Crystals that contain titanium: matching a target volume per atom

The task is to find which of 15 crystals that contain titanium has a volume per atom of 12.34 Å³, within 0.50 Å³. The volume per atom is calculated for one candidate at a time, with r2SCAN in the unnamed plane-wave code. Each candidate's mean atomic mass is given in the following table.

```
candidate   structure  mean atomic mass (u)
Ti5SnN6          C2/m                    37
TiNi4Si3           R3                    46
TiAl2BiO6         R32                    41
Ti6BC3           Amm2                    33
Ti2Ta2CN         P3m1                    81
TiNbN2           R-3m                    42
TiWSiC3          P3m1                    49
HfTiSe4         P-4m2                    90
Ti3NbO8            Cm                    30
TiW             Fd-3m                   116
Ti2AlIr        P4/mmm                    79
Y2TiSiO7           Cm                    33
Ti2NiIrSi2     P2_1/m                    67
TiMo2SnTe8       C2/m                   115
Mg2ZrTiO6        I4mm                    28
```

Earlier results for crystals that contain titanium show a trend. Those with a higher mean atomic mass mostly have a larger volume per atom. This guides the choice. The rule applies only to crystals that contain titanium.

1. A first calculation for Ti5SnN6 gives 10.06 Å³.
2. That is too low. The next candidate has a higher mean atomic mass. It is TiWSiC3, with a mean atomic mass of 49 u. It gives 12.09 Å³.

This is the crystal sought. The search is complete.